Density of Te (P3_221) as a function of biaxial strain in the (0001) plane

The aim here is to find the biaxial strain in the (0001) plane at which Te (P3_221) has a density of 6.45 g/cm³, give or take 0.01 g/cm³. Each run uses PBE+D3(BJ) in CP2K. Runs can be done only at -0.5, 0, +0.5 and +1 %, and at no other settings.

The search opens with a run at 0 %. The result is 6.48 g/cm³. So far the result is too high, and stretching a crystal usually lowers its density. That points to +1 %, and the run there gives 6.41 g/cm³. Using a straight line through the two latest runs, the estimate is about +0.43 %. The nearest setting available is +0.5 %. Result: 6.45 g/cm³. So the answer is +0.5 %, with a result of 6.45 g/cm³. It took three runs to get there.